Calculations with PBEsol in VASP show at which strain along [0001] under uniaxial stress the mean nearest-neighbour distance of ZnHg4Se5 (R3m) comes to 2.5884 Å, within 0.0009 Å. The calculations can be done at -2, -1, 0, +1 and +2 % only.

The search begins at 0 %, with a result of 2.5923 Å.

A value that is too high calls for a change of setting. Since stretching a crystal usually moves its atoms apart, the change went toward −1 %. This gave 2.5883 Å.

This matches the target within the tolerance, so the search ends after two runs.